### Matching a chosen band gap among crystals that contain hafnium: a worked exercise

Exercise: search 8 crystals that contain hafnium for a band gap of 2.9 eV. The tolerance is 0.2 eV. We calculate one candidate at a time with MS2 in GPAW 26.7.0. The crystal structures were relaxed beforehand with PBEsol. The following table lists the mean atomic mass of each candidate, which is known beforehand.

| candidate | structure | mean atomic mass (u) |
|---|---|---|
| ZrHfO4 | P-4m2 | 55.6 |
| Li4Hf2TaV | Pmm2 | 77.1 |
| ZrHfS4 | P4/nbm | 66.3 |
| HfMoO4 | Pc | 56.4 |
| ZrHfSiO6 | P1 | 43.8 |
| HfInAu2 | Heusler | 171.8 |
| Ba2HfTiO6 | Fm-3m | 59.7 |
| HfTiO4 | P-4m2 | 48.4 |

We can use a trend found in earlier results for crystals that contain hafnium. In these crystals, the band gap is mostly smaller where the mean atomic mass is higher. That guides our choice.

A first calculation for ZrHfSiO6 yields a band gap of 5.0 eV. The result exceeds the target. The next candidate should have a higher mean atomic mass. We take ZrHfS4, whose mean atomic mass is 66.3 u, and obtain 1.1 eV. The linear estimate gives a mean atomic mass of 55.9 u. The best match left is ZrHfO4, at 55.6 u. The calculation gives 4.6 eV. A linear estimate from the last two results suggests a mean atomic mass of about 60.8 u. Among those left, Ba2HfTiO6 is nearest, at 59.7 u. Its result is 2.8 eV. This lies within the tolerance. The search therefore stops at this crystal.